Among 8 point defects in crystals that contain yttrium, I look for one whose maximum gap near the Fermi level is 2.0 eV within 0.2 eV. Each candidate gets its own r2SCAN+D3(BJ)-ATM calculation in the unnamed code.

The distance to the site's neighbours of each candidate is known from earlier calculations and is listed below.

| candidate | crystal structure | defect | mean distance to neighbours (Å) |
|---|---|---|---|
| YTaO4 | C2/c | 25% Mo | 1.87 |
| YS2 | C2/m | Hf-doped, cell of 24 atoms | 2.64 |
| YAlO3 | Pnma | Ga-doped, cell of 40 atoms | 1.96 |
| YSc4N5 | C2/m | 4% C | 2.32 |
| LaY3O6 | P3m1 | Lu-doped, cell of 40 atoms | 2.18 |
| Y2O3 | Ia-3 | Si-doped, cell of 40 atoms | 2.51 |
| YAl3In2N6 | P3m1 | O-doped, cell of 48 atoms | 2.27 |
| Y3Sc4N7 | R3m | 11.1% Hf | 2.25 |

In earlier results for point defects in crystals that contain yttrium, the maximum gap near the Fermi level mostly went down when the distance to the site's neighbours went up. This guides the search.

I start with YTaO4 with 25% Mo, which gives 2.4 eV.

Above the target. A crystal with a larger distance to the site's neighbours comes next, Ga-doped YAlO3 with 1.96 Å, giving 6.3 eV.

With Ga-doped YAlO3 the result went the wrong way, which shows that the distance to the site's neighbours is not the only factor. I carry on. To bring the value down, the next choice has a larger distance to the site's neighbours: Si-doped Y2O3, at 2.51 Å, giving 2.1 eV.

With this crystal the search is complete after three runs.